This search looks for the biaxial strain in the (001) plane that brings the minimum direct gap of Al2GaInP4 (Cm) to 1.61 eV, within 0.02 eV, using PBE in GPAW. Before these runs, all structures were relaxed using PBEsol. We can run at -4.5, -3, -1.5 and 0 %, nothing in between.

The first run, at 0 %, gives 1.77 eV. Since the first run was at the end of the range and already came out too high, the search can move in one direction only. -1.5 % gives 1.73 eV.

Right direction, but too short a step. Going further, to -4.5 %, gives 1.40 eV. A straight line through the last two runs reaches the target at about -2.6 %. The nearest available setting is -3 %, which gives 1.61 eV. The search ends with this run, as the result lies within the tolerance.